Our task is to find, among 15 crystals of space group P-3m1 that contain nitrogen, a crystal with a Young's modulus of 607.5 GPa, within 10.0 GPa. Each candidate is calculated in turn with PBEsol, using the unnamed code.

From earlier calculations we already know the volume per atom of each candidate, as listed in the following table.

| candidate | volume per atom (Å³) |
|---|---|
| ZrVN2 | 10.284 |
| Sc5AlN6 | 10.671 |
| Hf2TaC2N | 11.518 |
| ZrMo3N4 | 10.278 |
| TiNbN2 | 9.888 |
| WMoN2 | 9.858 |
| Zr2WN3 | 11.089 |
| HfTi2CN2 | 10.283 |
| Sc5InN6 | 11.378 |
| VWN2 | 9.200 |
| Zr2HfCN2 | 12.010 |
| Sc2InN3 | 11.613 |
| Nb3Mo3C2N4 | 10.482 |
| Zr2TaC2N | 11.780 |
| Ti2TaC2N | 10.073 |

Within crystals of space group P-3m1 that contain nitrogen, earlier results show that a lower Young's modulus is mostly found together with a larger volume per atom, and we let this guide the choice.

Beginning with Zr2WN3, we find a Young's modulus of 346.8 GPa. Since the value is too low, the search turns to a smaller volume per atom, choosing VWN2 (9.200 Å³). It gives 606.8 GPa. The result lies close enough to the target of 607.5 GPa, and this crystal is therefore the one sought.